## Selection from crystals of three elements by maximum zone-centre phonon frequency without LO shift

Among 11 crystals of three elements, one with a maximum zone-centre phonon frequency without LO shift of 250.87 cm⁻¹ within 30.00 cm⁻¹ is searched for. Each candidate is calculated in turn with r2SCAN using the unnamed plane-wave code.

Values of volume per atom already calculated for the candidates are collected in the following table.

```
candidate                  volume per atom (Å³)
Cd2SeS (R3m)                             27.082
TaAgO3 (cubic perovskite)                12.399
WMoN2 (P-6m2)                            10.009
La4N3F3 (P2/m)                           17.735
Mg2SnO4 (Imma)                           11.538
LuAlO3 (R-3c)                             9.869
ThPd2H2 (P6/mmm)                         13.567
Cu3AsS4 (I-42m)                          18.114
AlCuRu2 (I-4m2)                          13.132
Cd5Te4Se (R3m)                           33.928
MgTa2O6 (C2/m)                           12.360
```

The choice is guided by a trend seen in earlier results for crystals of three elements: as the volume per atom rises, the maximum zone-centre phonon frequency without LO shift mostly falls.

The search starts with Cd5Te4Se, for which 182.80 cm⁻¹ is obtained.

Since the value is too low, Cu3AsS4 is calculated next for its smaller volume per atom of 18.114 Å³. The result is 331.18 cm⁻¹.

A straight line through the last two points meets the target at a volume per atom of about 26.673 Å³. The nearest remaining crystal is Cd2SeS (27.082 Å³), which gives 288.17 cm⁻¹.

The search was ended without a match. From the results obtained and the rule applied in the search, the wanted crystal is expected to have a volume per atom between 27.082 Å³ and 33.928 Å³, but none of the untried candidates falls in this range. The closest value was found for Cd2SeS, at 288.17 cm⁻¹.